### Screening of films that contain indium for a prescribed surface energy

The question is which of 16 films that contain indium has a surface energy equal to 0.48 J/m² to within 0.03 J/m². Candidates are calculated one after another with PBEsol, using VASP. For each candidate, the mean nearest-neighbour distance from earlier calculations is as follows.

| candidate | crystal structure | film | mean nearest-neighbour distance (Å) |
|---|---|---|---|
| InAs(11-20) | wurtzite | 4.3 Å | 2.5834 |
| Sc4InN5(110) | I4/mmm | 4.5 Å | 2.1381 |
| In2Cd(001) | C2/m | 22.8 Å | 3.1498 |
| InN(110) | zinc blende | 3.5 Å | 2.0491 |
| In3As2P(010) | Imm2 | 12.8 Å | 2.5708 |
| YInN2(001) | I4_1/amd | 4.6 Å | 2.2551 |
| In4NiAg(100) | I422 | 13.3 Å | 2.6833 |
| In2SbAs(11-20) | R3m | 4.4 Å | 2.6471 |
| AlInAs2(11-20) | R3m | 8.3 Å | 2.5068 |
| Al3InBi3As(010) | Cm | 4.4 Å | 2.5969 |
| In3Sb2As(11-20) | P-3m1 | 8.2 Å | 2.8163 |
| InCuO2(10-10) | R-3m | 4.8 Å | 1.8717 |
| YScInN3(010) | Imm2 | 4.7 Å | 2.2364 |
| AlIn2SbAs2(010) | Imm2 | 4.3 Å | 2.5623 |
| GaIn2(001) | I4/mmm | 18.9 Å | 3.0647 |
| In2AsP(110) | I-42d | 6.3 Å | 2.5572 |

In earlier results for films that contain indium, crystals with a larger mean nearest-neighbour distance mostly had a lower surface energy, and this is used to direct the search.

The first candidate is InN(110). Its surface energy is 1.22 J/m². Above target. Selecting a larger mean nearest-neighbour distance: In3Sb2As(11-20), mean nearest-neighbour distance 2.8163 Å, result 0.54 J/m². Since the value exceeds the target, the search moves to a larger mean nearest-neighbour distance. GaIn2(001), at 3.0647 Å, gives 0.48 J/m². This is the crystal that was looked for. No further candidates are examined.